For AlSb (R-3m), we vary the pressure until the volume per atom matches 20.799 Å³ to within 0.100 Å³, calculated with PBEsol in Quantum ESPRESSO. The accessible settings are restricted to 0, 2, 4 and 6 GPa.

The first run, at 6 GPa, gives 20.544 Å³. The value obtained so far is too low. It is known that pressure lowers the volume per atom, so the search moves to 2 GPa and obtains 21.599 Å³. Since the results at 2 GPa and 6 GPa bracket the target, we run at 4 GPa, between them, and obtain 21.037 Å³. Neither 4 GPa nor 6 GPa, which are neighbours in the set of available settings, reaches the target of 20.799 Å³ within the tolerance, although their results lie on opposite sides of it. 4 GPa gives the closest value, 21.037 Å³. A linear estimate places the target at roughly 5.0 GPa.